Searching among crystals that contain antimony for a target longitudinal speed of sound

Which of these 14 crystals that contain antimony has a longitudinal speed of sound of 3.82 km/s, give or take 0.10 km/s? We work through them one by one with PBE runs in the unnamed code. The candidates with their known mean atomic mass:

| candidate | structure | mean atomic mass (u) |
|---|---|---|
| Al4SbAs2P | Amm2 | 51 |
| Al3In3Sb2AsP3 | Pmm2 | 70 |
| Al3In3SbAs2P3 | Pm | 66 |
| VRuSb | half-Heusler | 91 |
| Ga4SbAs2P | P-42m | 73 |
| Sb2Te2S | P2_1/m | 106 |
| AlGa2InSbAs3 | Cm | 78 |
| La4BiSb3 | Pm-3m | 141 |
| AlGa2In2Sb5 | R3m | 100 |
| Sb4Te4SeS | Pm | 111 |
| Ga4SbAsP2 | Amm2 | 67 |
| Na3SbSe4 | I-43m | 63 |
| AlGa2SbAs2 | Pm | 73 |
| GaAlSb2 | C2/m | 85 |

In earlier results for crystals that contain antimony, those with a higher mean atomic mass mostly showed a lower longitudinal speed of sound. So we lean on the mean atomic mass when choosing.

We started with La4BiSb3. Its longitudinal speed of sound comes out at 3.65 km/s. That falls short. Trying a lower mean atomic mass with Sb2Te2S (106 u) gives 2.02 km/s. That went the wrong way for Sb2Te2S. Mean atomic mass clearly isn't the whole story, but the search goes on. Since the value is too low, Al3In3Sb2AsP3 is tried next, having a lower mean atomic mass of 70 u. It yields 4.70 km/s. From a straight line through the last two results, we'd want a mean atomic mass near 82 u. GaAlSb2 comes nearest (85 u) and gives 3.88 km/s. That settles it: this is the crystal we were looking for.